The aim is to find the biaxial strain in the (001) plane that brings the volume per atom of VO2 (P4_2/mnm) to 9.451 Å³, to within 0.020 Å³. Each run is a calculation with PBEsol in VASP. Calculations are available only at -2, -1, 0, +1 and +2 %.

Starting at 0 %, the result is 9.641 Å³.

The value found up to this point is too high. Stretching a crystal usually gives it more volume, so the search moves to -2 %, where the result is 9.406 Å³.

Since the target falls between the values at -2 % and 0 %, a run is made at -1 %, which lies in between. It gives 9.521 Å³.

No available setting meets the target of 9.451 Å³. Its value lies between the results for the neighbouring settings -2 % and -1 %, but both miss the tolerance. The nearest is -2 %, at 9.406 Å³, and a linear interpolation places the target at about -1.6 %.